Among 12 crystals of space group P2_1/c, the aim is to find one whose band gap is 3.49 eV, within 0.20 eV. Each candidate is calculated in turn with r2SCAN using GPAW 26.7.0.

The table below lists the formation energy of every candidate, taken from earlier calculations.

\begin{tabular}{lr}
\hline
candidate & formation energy (eV/atom) \\
\hline
PdBi & -0.2613 \\
ZrGeO4 & -2.6816 \\
IrAs2 & -0.5702 \\
TaFeO4 & -2.4463 \\
LuScAl2Se6 & -1.3434 \\
K2SnI6 & -1.1648 \\
CaCdC2O6 & -1.9560 \\
Pt5Te4 & -0.3621 \\
Na3YCl6 & -2.3186 \\
ZnCuS4 & -0.3583 \\
LaYAl2O6 & -3.3494 \\
SrVN2 & -1.2557 \\
\hline
\end{tabular}

The choice is guided by a trend seen in earlier results for crystals of space group P2_1/c: those with a higher formation energy mostly show a smaller band gap.

Starting with LuScAl2Se6, the band gap comes out at 0.81 eV. Too low, so ZrGeO4 is tried next, with a lower formation energy of −2.6816 eV/atom. Its result is 3.14 eV. The result is below the target. The next candidate, LaYAl2O6, has a lower formation energy of −3.3494 eV/atom and gives 4.02 eV. The search ended without a match. Judging by the results so far and the rule that guided the search, the wanted crystal should have a formation energy between −3.3494 eV/atom and −2.6816 eV/atom, but none of the untried candidates falls in that range. The closest result was that of ZrGeO4, at 3.14 eV.